Reaching a wanted minimum direct gap in BaAgSeF (P4/nmm): a scan of the strain along [100] under uniaxial stress

At which strain along [100] under uniaxial stress does the minimum direct gap of BaAgSeF (P4/nmm) come to 1.116 eV, within 0.004 eV? This is answered with calculations using PBEsol in FLEUR. Before these calculations, the structures were relaxed with a different method, HSE06. The choice is limited to 0, +1, +2 and +3 %, because runs were possible only at these settings.

At 0 %, the first calculation gives 1.143 eV.

With the first run at the limit of the range and its value too high, only the settings on the far side were left to try. +1 % came next and gave 1.115 eV. This is within the tolerance, so the search ended after two runs.